Which pressure yields a Young's modulus of 65.9 GPa (within 0.7 GPa) for CaMg2Bi2 (P-3m1)? We answer with PBEsol calculations in VASP. Runs are possible at 0, 1, 2 and 4 GPa, and at no other setting.

The first run, at 0 GPa, gives 59.6 GPa.

The first run uses the extreme setting and gives a value that is too low. Only settings on one side remain, so the search moves to 2 GPa, which gives 66.1 GPa.

We accept this result, since it falls within the tolerance around the target 65.9 GPa. The search ends after two runs.

Interpolating between the runs, exactly 65.9 GPa would occur at about 1.94 GPa.